Calculations with GFN1-xTB in tblite are used to determine the strain along [1-100] under uniaxial stress at which the transverse strain of GaAlAs2 (R3m) equals -0.46 %, within a tolerance of 0.09 %. Calculations can be carried out only at the following settings: -3, -1.5, +1.5 and +3 %.

The run at +3 % serves as a starting point and gives -0.80 %. It is known that a crystal that is stretched in one direction usually shrinks across it. With the present value too low, the search therefore continues with -1.5 %, and the result is 0.45 %. According to a straight line through the last two points, the target lies at roughly +1.8 %. At +1.5 %, the nearest available setting, the value is -0.41 %. At +1.5 % the value of -0.41 % is close enough to the target, and the search is complete.